At which pressure does the lattice parameter c of CdHgPBr (Pmm2) come to 5.48 Å, within 0.06 Å? Calculations with PBEsol, run in VASP, are used to find out. The settings open to calculation are limited to 0, 2, 4, 6 and 8 GPa.

At 0 GPa, the first calculation gives 5.91 Å.

At this stage the result is too high. It is known that pressure usually shortens the lattice parameters, so the search moved to 4 GPa, which gave 5.48 Å.

With 5.48 Å at 4 GPa, the target of 5.48 Å is reached. In total, two runs were made.